## Biaxial strain in the (0001) plane as a route to a target mean nearest-neighbour distance in AlInBiP (R3m)

Calculations with MACE-MPA-0 in MACE 0.3.16 are used to find the biaxial strain in the (0001) plane at which AlInBiP (R3m) has a mean nearest-neighbour distance of 2.5078 Å. A deviation of up to 0.0010 Å is accepted. Only -4.5, -3, -1.5 and 0 % are possible as settings for the runs.

The search starts at 0 %. The result is 2.5303 Å. The current result is too high, and stretching a crystal usually moves its atoms apart. The search therefore continues with -1.5 %, which gives 2.5215 Å.

A linear estimate from the last two runs points to about -3.8 %. The closest setting on offer is -4.5 %. It gives 2.5080 Å. That meets the target within the tolerance, so the search finishes with three runs.